At which biaxial strain in the (0001) plane does the volume per atom of La5Pb3 (P6_3/mcm) come to 35.339 Å³, within 0.060 Å³? This was determined from PET-MAD-S 1.6 calculations in UPET. Runs can only be performed at the following settings: -1.2, 0, +1.2 and +2.4 %.

The initial run was done at +1.2 % and yields 35.531 Å³. The value so far is too high. Since stretching a crystal usually gives it more volume, the next run uses -1.2 %, which gives 34.876 Å³.

The linear estimate based on the last two points is about +0.5 %. Since 0 % is the nearest setting that can be used, it was run next and yields 35.223 Å³. Neither 0 % nor +1.2 % gives a result within tolerance, although the target of 35.339 Å³ lies between them and no setting exists in between. The nearer of the two is 0 %, at 35.223 Å³. Interpolating linearly, the target would be reached at about +0.5 %.

Each of the runs discussed above is collected in the table that follows, ordered as they were run.

| strain (%) | volume per atom (Å³) |
|---|---|
| 1.2 | 35.531 |
| -1.2 | 34.876 |
| 0 | 35.223 |